Goal: find the strain along [1-100] under uniaxial stress that brings the volume per atom of Ge2SbAsTe5 (P3m1) to 28.637 Å³, give or take 0.010 Å³. Method: rev-vdW-DF2, code: VASP 6.6.1. Only -2.4, -1.6, -0.8 and 0 % are available as settings for a run.

Starting point: -0.8 %, which gives 28.712 Å³.

The current result is too high. It helps to recall that stretching a crystal usually gives it more volume. Following that, we moved to -2.4 %, with a result of 28.551 Å³.

A straight line through the last two runs reaches the target at about -1.55 %. The nearest setting we can use is -1.6 %, and it gives 28.637 Å³.

The result lies within the tolerance, and we stop the search at this point.